# Screening crystals that contain carbon for a target Drude plasma energy

Which of 14 crystals that contain carbon has a Drude plasma energy of 4.27 eV, to within 0.10 eV? To answer this, the Drude plasma energy is calculated for one candidate at a time, with r2SCAN in the unnamed code. The geometries were not relaxed with the method used here but beforehand with PBEsol.

For each candidate, the Fermi velocity is already known from previous calculations. These values are collected below.

| candidate | structure | mean Fermi velocity (×10⁵ m/s) |
|---|---|---|
| Hf2CO | R-3m | 7.46 |
| Hf2CN | R-3m | 9.51 |
| Hf2BC | R-3m | 6.33 |
| YC2 | I4/mmm | 9.74 |
| LuNiC2 | Amm2 | 4.44 |
| TaSiC2 | P-4m2 | 4.24 |
| NbAlPC | P3m1 | 5.54 |
| TaSiC2 | R-3m | 7.00 |
| MoSiC2 | P-4m2 | 3.94 |
| YNiC2 | Amm2 | 4.01 |
| LaC2 | I4/mmm | 7.71 |
| Hf2PC | R-3m | 7.43 |
| LuC2 | I4/mmm | 10.63 |
| TiMoC | R3m | 2.72 |

Among crystals that contain carbon, a higher Fermi velocity has mostly gone together with a higher Drude plasma energy in earlier results, and this is used to choose among the candidates. Starting with LaC2, we obtain a Drude plasma energy of 5.87 eV. The result is above the target. We therefore move to a lower Fermi velocity and take LuNiC2 (4.44 ×10⁵ m/s), which gives 3.41 eV. Assuming a straight line through the last two results gives an estimated Fermi velocity of 5.58 ×10⁵ m/s. Of the candidates still open, NbAlPC, with 5.54 ×10⁵ m/s, is closest. It gives 4.32 eV. This is the crystal that was sought, so the search stops after three runs.